# Tuning the mean nearest-neighbour distance of AlNi (CsCl type) by pressure

The aim is the pressure at which AlNi (CsCl type) has a mean nearest-neighbour distance of 2.4166 Å, within 0.0030 Å. Runs with EAM in LAMMPS are used to find it. Runs are available only at 0, 4, 8 and 12 GPa.

The search starts at 0 GPa, which gives 2.4526 Å.

So far the value was too high. The next setting, 4 GPa, lies on the side indicated by the fact that pressure usually brings the atoms closer together. Its result was 2.4333 Å.

A straight line through the last two runs reaches the target at about 7.5 GPa. The nearest available setting, 8 GPa, gives 2.4161 Å.

The value is close enough to the target, so no further run is needed. The search took three runs.